Which of 15 crystals that contain sulfur has a density of 2.313 g/cm³, within 0.200 g/cm³? Candidates are calculated one at a time with AM05 in SIESTA. The mean atomic mass is available for all candidates beforehand:

```
candidate          mean atomic mass (u)
HgS (wurtzite)                   116.33
Cd3PbS4 (Amm2)                    84.08
Sr2SeSO2 (R3m)                    53.04
GeS (WC type)                     52.34
ZnCd2S3 (I-4m2)                   64.40
Zn3Be2Se2S3 (R3m)                 46.83
CuAgS (Pnma)                      67.83
Zn4Te2SeS (C2/m)                  78.47
Nb2S5 (I4/mmm)                    49.44
NaBiSeS (R3m)                     85.75
MgCdS2 (R3m)                      50.21
Sn2SeS (R-3m)                     87.11
Zn4Se3S (P3m1)                    66.31
Na6CS (R-3m)                      22.75
GeS (R3m)                         52.34
```

In earlier results on crystals that contain sulfur, mean atomic masses and densities mostly rise together, a higher mean atomic mass going with a higher density. The search relies on this. Starting with Zn4Se3S, the result is 4.941 g/cm³. Since the value is too high, the next candidate is Na6CS, whose mean atomic mass is lower (22.75 u). Result: 1.897 g/cm³. Next, with a higher mean atomic mass: Nb2S5 (49.44 u), giving 2.444 g/cm³. With this crystal the target 2.313 g/cm³ is met, and the search ends after three runs.